The question considered here is which share of Sb replaced by P brings the volume per atom of AlSb (zinc blende) to 20.995 Å³, to within 0.500 Å³. It is answered by calculations in VASP 6.6.1 with PBE. Runs were possible at 0, 25, 50, 75 and 100 % only, and the discussion below is confined to these settings.

Beginning at 50 %, the first run returns 25.189 Å³. As the value exceeds the target and the direction of change is not yet known, a second run is carried out at 75 %. It gives 22.955 Å³. From the last two runs, a linear estimate gives about 97 %. Of the available settings, 100 % lies closest, and it yields 20.863 Å³. The deviation from the target is within the tolerance. The search is accordingly complete after three runs.